This page tracks a search for the strain along [001] under uniaxial stress that brings the mean nearest-neighbour distance of TiAlRu2 (P4/mmm) to 2.605 Å within 0.001 Å, with each run done in the unnamed plane-wave code at the PBEsol level. Runs are only possible at the following settings: 0, +1, +2 and +3 %.

The first run, at +1 %, gives 2.609 Å.

Our current value is too high. Physics points the way here: stretching a crystal usually moves its atoms apart. Following that, we moved to 0 % and obtained 2.605 Å. This meets the tolerance, and the search is finished.